Adjustment of the lattice parameter c of Y4ZrHfO10 (Amm2) by variation of the share of Y replaced by Sc

This page records a search for the share of Y replaced by Sc that gives Y4ZrHfO10 (Amm2) a lattice parameter c of 10.510 Å, within 0.040 Å. All runs were made with SevenNet-0 in SevenNet. The runs are restricted to 0, 25, 50, 75 and 100 %.

The first run is made at 25 %, and 11.103 Å is obtained. This is too high, and with one run it is not yet known which way to go. A second run is made at 0 %, giving 11.286 Å. The last step went the wrong way, so 50 %, on the other side, is tried next. It gives 10.935 Å.

The search is continued in the same direction, to 75 %. This gives 10.733 Å. The last step went the right way but not far enough, so 100 % is tried next. It gives 10.514 Å. The target of 10.510 Å is reached within the tolerance. No further settings were tried.